### Heat capacity at 300 K of BP (zinc blende) as a function of pressure

For BP (zinc blende), the pressure is varied until the heat capacity at 300 K is within 0.06 J/(K·mol of atoms) of 13.58 J/(K·mol of atoms). All runs use PBE in Quantum ESPRESSO. Runs exist for 0, 5, 10 and 20 GPa only. Other settings are not covered.

At 5 GPa, the first calculation yields 14.46 J/(K·mol of atoms). The value is above the target, and the direction of change is not yet known. A second run at 20 GPa gives 13.56 J/(K·mol of atoms). The result matches 13.58 J/(K·mol of atoms) within the tolerance. The search ends after two runs.